Finding the strain along [0001] under uniaxial stress that gives AlBN2 (R3m) a target basal-plane lattice thermal conductivity at 300 K

This work finds, by PET-OMAD-S calculations with UPET, the strain along [0001] under uniaxial stress for which the basal-plane lattice thermal conductivity at 300 K of AlBN2 (R3m) equals 34.83 W/(m K) to within 0.30 W/(m K). Runs are available at -1, -0.5, 0, +0.5 and +1 % and at no intermediate values.

The first run, at 0 %, gives 32.12 W/(m K). This is too low, and one run does not indicate the direction, so a second run at -0.5 % follows. It gives 30.69 W/(m K).

Linear estimation from the last two points suggests about +0.95 %, so +1 % is run next, yielding 34.66 W/(m K). This value is within the tolerance, and the search stops here after three runs.